## Setting the in-plane stress of AuPd (R-3m) by variation of biaxial strain in the (0001) plane

The question addressed was at what biaxial strain in the (0001) plane the in-plane stress of AuPd (R-3m) would be -1.96 GPa, with a tolerance of 0.30 GPa. It was answered by a series of EAM calculations in LAMMPS. No settings other than -1, -0.5, +0.5 and +1 % could be used for the runs.

The initial setting was +1 %, for which 2.04 GPa was obtained. The current value was too high, and because more stretching needs more tensile stress, the search turned to the side this implied. At +0.5 % the result was 1.06 GPa.

Drawing a straight line through the two most recent results gave an estimate of about -1.04 %. At -1 %, the nearest setting available, the value was -2.41 GPa. With the target enclosed by the runs at -1 % and +0.5 %, the next calculation was carried out at -0.5 % and yielded -1.15 GPa. The target of -1.96 GPa lay between the results for the neighbouring settings -1 % and -0.5 %, but neither came within the tolerance. The closer of the two was -1 %, with -2.41 GPa. A straight-line interpolation between the two results placed the target at about -0.82 %.